At what strain along [001] under uniaxial stress does the transverse strain of InH2F (P4/mmm) come to 0.06 %? A result within 0.01 % is accepted, and each run is made with PBEsol in Quantum ESPRESSO. The settings at which a calculation may be performed are restricted to -1.5, -0.75, +0.75 and +1.5 %.

The search is begun at -1.5 %, where 0.13 % is found. It is known that a crystal that is stretched in one direction usually shrinks across it. With the current value too high, the setting is therefore moved to +0.75 %, and -0.05 % is obtained. Drawing a straight line through the two most recent results places the target at about -0.62 %. The calculation is carried out at -0.75 %, the setting closest to this, giving 0.06 %. The required value, 0.06 %, is reproduced within the tolerance, and the search is concluded.